Using PBEsol in CP2K, we calculate the density of states near the Fermi level of 8 crystals of space group P-6m2 one after the other until one of them comes within 0.02 states/eV per atom of 0.67 states/eV per atom. We took the structures as relaxed with r2SCAN+D3(BJ) and did not relax them again. Below are the candidates together with their known mean atomic mass.

```
candidate	mean atomic mass (u)
HfWTe2Se2	129.2
NbReSe2S2	83.5
ZnGa2GeO6	37.3
NbPtSe2S2	85.0
NbMoSe2S2	68.5
Ga2CdSiO6	37.6
HfZnGa2O6	47.9
Ga2CuSiO6	32.7
```

In crystals of space group P-6m2, as earlier results show, the density of states near the Fermi level is mostly higher when the mean atomic mass is higher. This served as our guide in the search.

Our first candidate, NbMoSe2S2, gives a density of states near the Fermi level of 0.54 states/eV per atom.

Too low, so we move to a higher mean atomic mass. The candidate NbPtSe2S2 has 85.0 u and gives 0.67 states/eV per atom.

Since this crystal meets the target, we stop here.